## Finding the strain along [001] under uniaxial stress that gives LiGaO2 (P4/mmm) the wanted band gap

The aim is to find the strain along [001] under uniaxial stress at which LiGaO2 (P4/mmm) reaches a band gap of 2.50 eV, to within 0.02 eV. We use HSE06@PBE calculations, run in GPAW. The geometries come from an earlier relaxation with PBE. Calculations are only available at the following settings: -3, -2, -1 and 0 %.

To begin with, we calculate at 0 % and get 2.35 eV. A first run at the outermost setting gave a value that was too low. The only way to go from there is toward the other end, so we tried -2 % next and got 2.64 eV. From a straight line through the two latest points, the target should lie near -1.0 %. At -1 %, the nearest available setting, we get 2.50 eV. This meets the target of 2.50 eV within the tolerance, so no further runs are needed.